Calculations with r2SCAN, performed in the unnamed code for one candidate at a time, are used to find which of 11 point defects in crystals that contain tungsten has a defect formation energy of 5.50 eV to within 0.20 eV.

Values of the maximum shift of a host atom from earlier calculations are listed below for all candidates.

```
candidate,crystal structure,defect,max. shift of a host atom (Å)
TaNbW2,P2/m,"Ta vacancy, cell of 31 atoms",0.1
TaW7N8,Pm,"W vacancy (site 1 of 7), cell of 31 atoms",0.1
RuWN,P4/nmm,"Ru vacancy, cell of 23 atoms",0.7
WMoN2,P3m1,"Mo-on-W antisite, cell of 36 atoms",0.0
AlW2N,P6_3/mmc,"W-on-Al antisite, cell of 32 atoms",0.1
TaW2Mo2C5,P3m1,"W vacancy (site 1 of 2), cell of 39 atoms",0.1
RuWN2,P3m1,"C interstitial, cell of 33 atoms",0.5
RuWSi,P-62m,"W-on-Si antisite (3-fold site), cell of 27 atoms",0.1
WMoS4,–,"W-on-Mo antisite, sheet, cell of 36 atoms",0.0
TaW2,Fmmm,"H interstitial, cell of 37 atoms",0.1
WP2,C2/m,"P interstitial, cell of 37 atoms",0.9
```

Since earlier results for point defects in crystals that contain tungsten show a higher defect formation energy mostly where the maximum shift of a host atom is larger, the candidates are chosen with this in view.

The first candidate is the W-on-Mo antisite in WMoS4, with a calculated defect formation energy of 0.22 eV. As the result falls short of the target, the next candidate should have a larger maximum shift of a host atom. The C interstitial in RuWN2, at 0.5 Å, is chosen and yields 5.51 eV. Accordingly, this is the crystal sought, and the search is concluded.